Which pressure yields a density of 7.92 g/cm³ (within 0.02 g/cm³) for Mn3GeN (Pm-3m)? We answer with PBE calculations in the unnamed plane-wave code. Runs are possible at -2, -1, 0, 0.3, 0.7, 1.5, 3, 5, 7.5 and 10 GPa, and at no other setting.

The first run, at 0 GPa, gives 7.83 g/cm³. We know that pressure raises the density. With the current value too low, this points to 5 GPa, which yields 7.99 g/cm³.

A straight line through the last two runs reaches the target at about 2.81 GPa. The nearest available setting, 3 GPa, gives 7.93 g/cm³. With this run the target 7.92 g/cm³ is met within the tolerance. The search is complete after three runs.